My goal was a density of states near the Fermi level of 0.408 states/eV per atom for TiNb3Al2C2 (P3m1), within 0.004 states/eV per atom, by adjusting the biaxial strain in the (0001) plane. I did the calculations in GPAW 26.7.0 at the PBEsol level. Any run I do has to be at one of -1.2, 0, +1.2 and +2.4 %, as no other settings are possible.

The first calculation was at 0 %. It came out at 0.380 states/eV per atom. The value was below the target. Since a single run doesn't show the direction, I made a second one at +1.2 %, which gave 0.408 states/eV per atom. This meets the target of 0.408 states/eV per atom within the tolerance, and I ended the search after two runs.